The question is at which biaxial strain in the (110) plane the minimum direct gap of GaP (zinc blende) reaches 2.98 eV, within 0.05 eV. Calculations with PBEsol0 in PySCF answer it. Relaxation of the structures was done separately, with PBEsol. Runs are available only at the following settings: -2, -1, 0, +1 and +2 %.

The search starts at 0 %. The value there is 3.36 eV. The target is lower. With one run only, the way to go is unclear. The next run is at +2 %. It gives 2.90 eV. The results at 0 % and +2 % bracket the target. A run at +1 % lies between them. Its value is 3.13 eV. No available setting meets the target of 2.98 eV. The two neighbouring settings +1 % and +2 % bracket it. Both results fall outside the tolerance. The nearest is +2 %, which gives 2.90 eV. Linear interpolation puts the target near +1.7 %.